### Exercise: screening palladium-doped crystals for a chosen change in volume per atom

Using HSE06 in the unnamed plane-wave code, I calculate the change in volume per atom of 11 palladium-doped crystals one by one until one comes to 1.136 %, within 0.070 %. Before starting, I list the distance to the site's neighbours of the candidates, which earlier calculations have already provided.

| candidate | crystal structure | defect | mean distance to neighbours (Å) |
|---|---|---|---|
| Sr2AlGa3Au4 | C222 | Pd-doped, cell of 30 atoms | 2.543 |
| ZrO2 | P4_2/nmc | Pd-doped, cell of 48 atoms | 1.994 |
| CdSiP2 | I-42d | Pd-doped, cell of 40 atoms | 2.386 |
| Cu3Au | Cu3Au type | Pd-doped, cell of 32 atoms | 2.640 |
| Hf3N4 | I-43d | Pd-doped, cell of 28 atoms | 2.366 |
| AuSn | NiAs type | Pd-doped, cell of 32 atoms | 2.788 |
| CuPt7 | Fm-3m | Pd-doped, cell of 32 atoms | 2.749 |
| CuPN2 | I-42d | Pd-doped, cell of 64 atoms | 2.198 |
| TiO2 | I4_1/amd | Pd-doped, cell of 30 atoms | 1.968 |
| Pt5Rh | P4/mmm | Pd-doped, cell of 54 atoms | 2.746 |
| SiO2 | P3_221 | Pd-doped, cell of 54 atoms | 1.887 |

Among palladium-doped crystals, earlier results show that a larger distance to the site's neighbours mostly comes with a smaller change in volume per atom. So I use the distance to the site's neighbours to decide which candidate to try.

Starting with Pd-doped CuPt7, I find -0.096 %. Too low. The next candidate should have a smaller distance to the site's neighbours, so I pick Pd-doped CuPN2 (2.198 Å), which gives 0.762 %. A straight line through the last two results puts the target at a distance to the site's neighbours of about 1.958 Å. Of the candidates left, Pd-doped TiO2 comes nearest (1.968 Å), and it gives 0.367 %. Against the rule of thumb, Pd-doped TiO2 takes me further from the target. The distance to the site's neighbours alone does not decide the result, and I go on. I need a higher value, so I go to a crystal with a smaller distance to the site's neighbours. For Pd-doped SiO2, with 1.887 Å, I get 1.130 %. It matches the target of 1.136 % within the tolerance, so this is the crystal I was looking for.